# Sb2S3 (single layer): ionisation energy against biaxial strain in its plane

Aim: find the biaxial strain in its plane at which Sb2S3 (single layer) has an ionisation energy of 5.906 eV, within 0.006 eV, using PBEsol+D3 in SIESTA 5.4.2. Calculations can be done at -1, -0.5, 0, +0.5 and +1 % and at no other settings.

Starting at +1 % gives 5.975 eV. Because the first run already sits at the end of the available range and its result is too high, the search continues on the one remaining side with 0 %, which yields 5.919 eV. The last step went the right way but not far enough, so the next run goes further, to -0.5 %: 5.890 eV. The search ends without a match. Of -0.5 % and 0 %, whose results enclose the target 5.906 eV, 0 % is closer with 5.919 eV, but still outside tolerance. A linear estimate places the target at about -0.22 %.